### Thickness of a film with (010) faces required for a given ionisation energy of GaIn3Sb4 (Cm)

This entry determines the thickness of a film with (010) faces at which the ionisation energy of GaIn3Sb4 (Cm) reaches 4.798 eV, within 0.020 eV, using LDA calculations in CP2K. All structures were first relaxed with PBE. The data cover the settings 4.6, 6.9, 9.3 and 11.6 Å and no others.

At 4.6 Å, the starting point, the result is 5.006 eV.

Too high a value at the very first setting, which lies at one end of the range, leaves settings on one side only. Of these, 6.9 Å is tried next and gives 4.796 eV. Here the result is close enough to 4.798 eV to fall within the tolerance, which ends the search.